Adjusting share of Al replaced by In to reach a set density for AlN (wurtzite)

Objective: a density of 4.10 g/cm³ ± 0.20 g/cm³ for AlN (wurtzite), reached by adjusting the share of Al replaced by In. Method: r2SCAN, run in the unnamed code. Only 0, 16.7, 66.7, 83.3 and 100 % are available as settings for the runs.

Run 1 at 83.3 %: 6.50 g/cm³.
The result lies above the target. A second run at 16.7 % is made to find the direction and yields 4.15 g/cm³.
The search ends here, since the result is close enough to the target. Total: two runs.